Among 12 crystals of space group Pm-3n, we seek one whose mean nearest-neighbour distance is 2.753 Å, to within 0.010 Å. Each candidate is calculated in turn with SevenNet-l3i5, using SevenNet.

The table below gives the mean atomic mass of every candidate, which is known beforehand.

```
candidate  mean atomic mass (u)
V3Ge                       56.4
Mo3Si                      79.0
Nb3Sb                     100.1
V3As                       56.9
Nb3Os                     117.2
Nb3Pt                     118.4
GaW3                      155.3
Ta3Sb                     166.2
Nb3In                      98.4
VPb3                      168.1
V3Sb                       68.6
V3Sn                       67.9
```

For crystals of space group Pm-3n, earlier results indicate that the mean nearest-neighbour distance is mostly larger where the mean atomic mass is higher. The choice of candidate is guided accordingly.

We begin with VPb3, for which the calculation gives 3.091 Å. The result exceeds the target. We therefore turn to Nb3In, whose mean atomic mass is lower at 98.4 u, and obtain 2.749 Å. The value is within the tolerance of the target, and this crystal is the one sought.